## Biaxial strain in its plane needed for a chosen maximum zone-centre phonon frequency without LO shift in GaSe (single layer)

At which biaxial strain in its plane does the maximum zone-centre phonon frequency without LO shift of GaSe (single layer) reach 309.3 cm⁻¹, within 0.5 cm⁻¹? Calculations with PBEsol in GPAW 26.7.0 are used to find out. Runs can be done only at -0.8, 0, +0.8 and +1.6 %, and at no other settings.

We start at 0 %, which gives 312.5 cm⁻¹.

This is too high, and the right direction is not yet known. At +1.6 %, the second run gives 306.0 cm⁻¹.

Using a straight line through the two latest runs, the estimate is about +0.79 %. The nearest setting available is +0.8 %. Result: 309.3 cm⁻¹.

This result is within tolerance, and the search is done.